# Finding the thickness of a film with (11-20) faces that gives NaNbSe2 (P6_3/mmc) a target mean nearest-neighbour distance

For NaNbSe2 (P6_3/mmc), we search for the thickness of a film with (11-20) faces that gives a mean nearest-neighbour distance of 2.642 Å within 0.002 Å, using PET-OMAD-S+D3(BJ) in UPET 0.3.1. For this question, the data set offers runs at 3.5, 5.3, 7 and 8.8 Å and nowhere else.

We start at 7 Å and obtain 2.594 Å. Too low, but one run leaves the direction unknown. We therefore run at 3.5 Å, which yields 2.641 Å. This lies within the tolerance, so the search stops.